Finding a crystal with a chosen maximum atomic spin moment among crystals that contain tin

Which of these 17 crystals that contain tin has a maximum atomic spin moment of 2.758 μB, within 0.100 μB? We find out by running PBEsol in FLEUR MaX-R8.1 on one candidate at a time. We take the crystal structures as relaxed beforehand with r2SCAN, and compute everything here on top of them.

We know the density of states near the Fermi level of every candidate from earlier calculations. The table shows them.

| candidate | structure | DOS within 0.2 eV of the Fermi level (states/eV per atom) |
|---|---|---|
| MnAg2Sn | Heusler | 0.3 |
| Fe2NiSn | F-43m | 0.8 |
| MnAu2Sn | Heusler | 0.3 |
| CuRu2Sn | Heusler | 1.6 |
| VRh2Sn | I4/mmm | 0.9 |
| TiSnH6 | Fm-3m | 0.8 |
| MnPd2Sn | Heusler | 0.5 |
| Mn3Sn | Cu3Au type | 1.0 |
| Sr2RuSnO6 | I4/m | 0.4 |
| MnPtSn | P4_2/mmc | 0.5 |
| Fe2CoSn | F-43m | 0.7 |
| CoAu2Sn | Heusler | 1.3 |
| Sr2FeSnO6 | Fm-3m | 0.4 |
| CoCu2Sn | Heusler | 0.8 |
| Fe2IrSn | F-43m | 0.6 |
| Fe2RuSn | F-43m | 0.7 |
| Fe2PtSn | F-43m | 0.6 |

Earlier results for crystals that contain tin show that those with a higher density of states near the Fermi level mostly have a smaller maximum atomic spin moment. We use that to pick which candidate to try.

1. We start with Fe2RuSn, and its maximum atomic spin moment comes out at 2.881 μB.
2. The result is above the target, so we go for a higher density of states near the Fermi level. With Fe2NiSn, at 0.8 states/eV per atom, we get 2.764 μB.

That is the one we want, so we stop the search after two runs.